Finding the biaxial strain in the (001) plane that gives KLaTiO4 (P4/nmm) its target mean nearest-neighbour distance

At which biaxial strain in the (001) plane does the mean nearest-neighbour distance of KLaTiO4 (P4/nmm) hit 2.1233 Å, within 0.0005 Å? We find out by running SevenNet-0 calculations in SevenNet. For this study, runs are limited to -1.6, -0.8, 0, +0.8 and +1.6 %, with nothing in between.

We start at 0 % and get 2.1267 Å.

So far the result is too high. We know that stretching a crystal usually moves its atoms apart, so that points to −1.6 % as the next setting. It gives 2.1231 Å.

Good enough: it is inside the tolerance band around 2.1233 Å, so no further runs are needed.

For the record, an interpolation between runs puts exactly 2.1233 Å at about −1.511 %.